For TaSi5Ge6 (P-4m2), the pressure that gives a density of 4.92 g/cm³, within 0.02 g/cm³, is sought with PBEsol calculations in Quantum ESPRESSO. Only the settings 0, 2, 4 and 6 GPa are available for runs.

Starting at 0 GPa gives 4.80 g/cm³. Because pressure raises the density, a value that is too low points to 4 GPa. That setting gives 5.03 g/cm³. A linear estimate from the last two runs puts the target near 2.1 GPa. The closest setting, 2 GPa, yields 4.92 g/cm³. This is within tolerance of the target, 4.92 g/cm³, and the search ends after three runs.

All runs, in the order made:

<table>
<tr><th>pressure (GPa)</th><th>density (g/cm³)</th></tr>
<tr><td>0</td><td>4.80</td></tr>
<tr><td>4</td><td>5.03</td></tr>
<tr><td>2</td><td>4.92</td></tr>
</table>